# Finding the pressure that gives InAu (Cmmm) the wanted density of states near the Fermi level

Goal: the pressure that brings the density of states near the Fermi level of InAu (Cmmm) to 0.263 states/eV per atom, within 0.001 states/eV per atom. Each run is a calculation with PBE in GPAW 26.7.0. Runs are possible only at the following settings: 0, 1.5, 3, 4.5 and 6 GPa.

At 0 GPa the result is 0.405 states/eV per atom.

The starting point was the extreme setting, and the value it produced was too high. Because no setting lies further out, the remaining candidates are all on one side. Running 3 GPa gives 0.266 states/eV per atom.

Still short of the target in the same direction. The run at 4.5 GPa gives 0.262 states/eV per atom.

This meets the target of 0.263 states/eV per atom within the tolerance, which ends the search.

An interpolation between runs gives about 4.12 GPa for exactly 0.263 states/eV per atom.